**What strain along [100] under uniaxial stress gives YbH2 (Pnma) the band gap we are after**

The question is simple: for which strain along [100] under uniaxial stress does the band gap of YbH2 (Pnma) come to 4.017 eV, within a margin of 0.020 eV? Calculations with HSE06 in VASP supply the answer. The crystal structures had already been relaxed with PBEsol before these calculations were made. Only certain settings are open to the calculations here, namely -2, -1, 0, +1 and +2 %.

The opening run is made at 0 % and returns 3.766 eV.

Too low, then. Since one result says nothing about the direction of change, a further run follows at -1 %, producing 3.692 eV.

The last step went the wrong way, so the next run is at +1 %, on the other side. It gives 3.900 eV.

On a straight line through the last two points, the target falls at about +2.1 %. The closest setting we can use is +2 %, and it yields 4.010 eV.

This falls within the tolerance of the target, and the search ends after four runs.

The table that follows brings together every run mentioned so far, in the order in which it was made.

```
strain (%)  band gap (eV)
0                   3.766
-1                  3.692
1                   3.900
2                   4.010
```